Finding the biaxial strain in the (0001) plane that gives BP (wurtzite) a chosen strain normal to the plane

Task: find the biaxial strain in the (0001) plane that gives BP (wurtzite) a strain normal to the plane of 0.5 %, within 0.1 %. The answer comes from GFN1-xTB calculations done in tblite. The search is limited to the settings -2, -1, +1 and +2 %, since runs are possible there and nowhere else.

The first setting is +2 %, and it gives −0.4 %. The current result is too low, and a crystal that is stretched in a plane usually gets thinner across it. The search therefore continues with −1 %, which gives 0.2 %. Drawing a straight line through the last two results puts the target near −2.5 %. The next run is at −2 %, the nearest setting available, and gives 0.5 %. This result is close enough to the target, so no further run is needed.